**Screening crystals that contain hafnium by their density**

The target is a density of 12.2 g/cm³, with a tolerance of 0.2 g/cm³. There are 16 crystals that contain hafnium to choose from. We calculate them one at a time, with PET-MAD-S 1.6 in UPET. Each candidate has a known mean atomic mass. The following table lists them.

```
candidate,mean atomic mass (u)
HfNbV4 (R-3m),79.2
Hf3Rh3Si2Ge (P-6),108.1
ZrHf2Nb2N5 (I4mm),70.4
Hf3GeO8 (Pmmm),61.3
SrHfN2 (R-3m),73.5
ZrHf2AsC (R3m),107.0
HfNbN2 (Cm),74.9
HfGaP2F (P-6m2),65.8
HfO2 (P4_2/mnm),70.2
ZrHfNb2O8 (Pm),48.6
Hf4NbC3N2 (Imm2),87.1
ZrHfC2 (Fd-3m),73.4
Zr2HfCN2 (Immm),66.8
HfTaSi (Pnma),129.2
Hf2Ti2CN3 (Pmm2),63.3
HfSn5C6 (P31m),70.3
```

The mean atomic mass is a good guide here. For crystals that contain hafnium, earlier results show that a higher mean atomic mass mostly means a higher density. We choose candidates with this in mind. Our first choice is ZrHfC2. For it we obtain 9.5 g/cm³. The result is below what we want. We turn to ZrHf2AsC, which has a higher mean atomic mass of 107.0 u. Its calculation gives 10.0 g/cm³. The value lies below the target. The next candidate should have a higher mean atomic mass. HfTaSi has 129.2 u, and it gives 12.3 g/cm³. This crystal fits. The search is over.